**Matching a wanted band gap within crystals of space group C2**

The question is which of 17 crystals of space group C2 has a band gap of 6.64 eV. A tolerance of 0.20 eV is allowed. Each candidate is calculated one at a time with LDA in CP2K. A separate relaxation with PBEsol gave the crystal structures.

The following table shows the mean atomic mass for each candidate. These values are known in advance.

\begin{tabular}{lr}
\hline
candidate & mean atomic mass (u) \\
\hline
YSc2Ga3N6 & 39.34 \\
Al2Ga4SbAs4P & 65.44 \\
SiGe3O8 & 31.16 \\
MgZnO2 & 30.42 \\
SiO2 & 20.03 \\
YSc2Al3N6 & 28.65 \\
Cd2Pb2Sb3P & 129.43 \\
Na8Ti3SnO12 & 26.59 \\
Y2Sc2GaInN6 & 44.69 \\
Ga2Ag2SeS3 & 66.29 \\
YScF6 & 30.98 \\
Fe6CoNiB8 & 33.70 \\
Sc2GaInB2N6 & 31.68 \\
Cd2Sn2Sb3P & 107.31 \\
Ti4Si7Ge & 38.39 \\
TiVSi2Ge2 & 50.04 \\
ZrSi2Ge3N8 & 34.10 \\
\hline
\end{tabular}

The choice rests on earlier results for crystals of space group C2. There, a higher mean atomic mass mostly comes with a smaller band gap.

The first calculation is for Fe6CoNiB8. It yields 0.00 eV. The value falls short of the target. We pick a lower mean atomic mass. SiO2 has 20.03 u and yields 6.73 eV. This crystal fits. The search is complete after two runs.